The question was which of 9 point defects in crystals that contain antimony had a change in volume per atom of 1.256 %, within 0.100 %. The change in volume per atom was calculated with r2SCAN in the unnamed code, one candidate at a time. Previous calculations supplied the distance to the site's neighbours of all candidates, which are set out in the following table.

| candidate | crystal structure | defect | mean distance to neighbours (Å) |
|---|---|---|---|
| GaInSb2 | R3m | Pb-doped, cell of 32 atoms | 2.9258 |
| InSb | zinc blende | Co-doped, cell of 32 atoms | 2.5792 |
| ZnSnSb2 | I-42d | Ge-doped, cell of 40 atoms | 2.6830 |
| CdSbO3 | R3 | Ga-doped, cell of 40 atoms | 2.0989 |
| EuZn2Sb2 | P-3m1 | In-doped, −2% biaxial strain in the (0001) plane, cell of 30 atoms | 2.8206 |
| Ga6Sb3As2P | Cm | Si-doped, cell of 24 atoms | 2.4035 |
| Na2BiSbO4 | C2 | Cl-doped, cell of 32 atoms | 2.7033 |
| AlGaInSb3 | Cm | Si-doped, cell of 36 atoms | 2.5152 |
| AlSb | zinc blende | Pb-doped, cell of 54 atoms | 2.9278 |

Among point defects in crystals that contain antimony, a larger distance to the site's neighbours had mostly gone with a larger change in volume per atom in earlier results. The choice of candidates followed this trend.

A first calculation, for In-doped EuZn2Sb2, gave a change in volume per atom of 0.604 %. As the value was below the target, Pb-doped GaInSb2 was calculated next, having a larger distance to the site's neighbours, 2.9258 Å. It gave 1.323 %. The crystal examined last was accordingly the one being looked for.